**Selecting among crystals of three elements by density**

The question here is which of 14 crystals of three elements has a density of 9.395 g/cm³, within 0.300 g/cm³, with the density calculated for one candidate at a time at the r2SCAN level in VASP. For all candidates the mean atomic mass is available in advance, as the following table shows.

| candidate | structure | mean atomic mass (u) |
|---|---|---|
| LiMgF3 | cubic perovskite | 18 |
| SiGe5P8 | Pm | 46 |
| Co2Cu2Ag | R-3m | 71 |
| LaInO3 | cubic perovskite | 60 |
| Mg3Zn5O8 | Pm | 33 |
| Ca2SO | P4/mmm | 32 |
| Si5SnC6 | C2 | 28 |
| Sr2RuO4 | I4/mmm | 49 |
| K3LiF4 | Pm-3m | 25 |
| TiVGe4 | F222 | 65 |
| RhAgO2 | R-3m | 61 |
| LiCdCl3 | cubic perovskite | 45 |
| SiGeO4 | P-6m2 | 27 |
| CoPdGe | P4/nmm | 79 |

The choice of candidates was guided by earlier results for crystals of three elements, in which a higher mean atomic mass is mostly accompanied by a higher density. The first calculation, for Si5SnC6, returns 4.115 g/cm³. The value lies below the target, which points to a candidate whose mean atomic mass is higher. For TiVGe4, with 65 u, the result is 7.102 g/cm³. Too low a result leads next to CoPdGe, whose mean atomic mass of 79 u is higher, and the calculation gives 9.717 g/cm³. Joining the last two results by a straight line suggests a mean atomic mass near 77 u. The nearest remaining candidate is Co2Cu2Ag, with 71 u, for which the result is 9.378 g/cm³. This value matches the target of 9.395 g/cm³ within the tolerance, so this crystal is the one sought.